The task: among 9 crystals of space group R-3m, find one with a volume per atom of 18.25 Å³, give or take 0.70 Å³. Each candidate is calculated separately with PBE, using VASP 6.6.1. The candidates and their known mean atomic mass are as follows.

| candidate | mean atomic mass (u) |
|---|---|
| Zr2F3 | 47.9 |
| CoSi | 43.5 |
| SrTiTe2 | 97.7 |
| Ho4S | 138.4 |
| TaAl3O | 55.6 |
| B6N | 11.3 |
| LuY3O2 | 78.9 |
| Y2As | 84.2 |
| Ag2Ir | 136.0 |

To choose the next candidate, we use a trend from earlier results for crystals of space group R-3m: where the mean atomic mass is higher, the volume per atom is mostly larger too. As a first try we take LuY3O2. The calculated volume per atom is 23.34 Å³. Too high a result points to a lower mean atomic mass, and CoSi, at 43.5 u, is calculated next, yielding 11.12 Å³. A straight line through the last two results puts the target at a mean atomic mass of about 64.2 u. Of the remaining candidates, TaAl3O comes nearest (55.6 u), and it gives 20.51 Å³. Drawing a straight line through the last two points, we expect the target near a mean atomic mass of 52.7 u. The closest candidate left is Zr2F3, at 47.9 u. Its result is 16.66 Å³. The search ends without finding a suitable crystal. By our rule and the values computed so far, the mean atomic mass should lie between 47.9 u and 55.6 u, yet none of the remaining candidates falls there. The closest result was for Zr2F3, which gave 16.66 Å³.